For 9 crystals with the zinc-blende structure, the transverse speed of sound is not yet known. The crystal that reaches 2.016 km/s, within 0.080 km/s, is located by calculating the candidates successively with MACE-MPA-0 in MACE.

The table below gives, for each candidate, the mean nearest-neighbour distance obtained in earlier calculations.

| candidate | mean nearest-neighbour distance (Å) |
|---|---|
| InP | 2.589 |
| GaAs | 2.485 |
| GeSn | 2.645 |
| BAs | 2.081 |
| HgO | 2.300 |
| AlN | 1.909 |
| AlAs | 2.476 |
| ZnTe | 2.687 |
| InAs | 2.683 |

The selection is guided by a trend found earlier for crystals with the zinc-blende structure: those with a larger mean nearest-neighbour distance tend to have a lower transverse speed of sound.

The search begins with BAs. Its transverse speed of sound is calculated to be 3.923 km/s. This is too high, so a crystal with a larger mean nearest-neighbour distance is taken next: AlAs, whose mean nearest-neighbour distance is 2.476 Å. It gives 3.123 km/s. As the result exceeds the target, the next candidate should have a larger mean nearest-neighbour distance. InAs, with 2.683 Å, gives 1.966 km/s. The search thus ends with this crystal, whose value matches the target of 2.016 km/s within the tolerance.